The aim of this search is the biaxial strain in the (0001) plane that brings the in-plane stress of Zn2AlGa3O8 (R-3m) to 5.071 GPa within 0.500 GPa. All runs use MACE-MPA-0 in MACE. I can only run calculations at the following settings: -1.5, -0.75, +0.75 and +1.5 %.

My first calculation was at +0.75 %. The result is 2.560 GPa. The value so far was too low. Since more stretching needs more tensile stress, I moved to +1.5 %, on the side this points to, and obtained 4.983 GPa. This meets the target within the tolerance, so I concluded the search after two runs.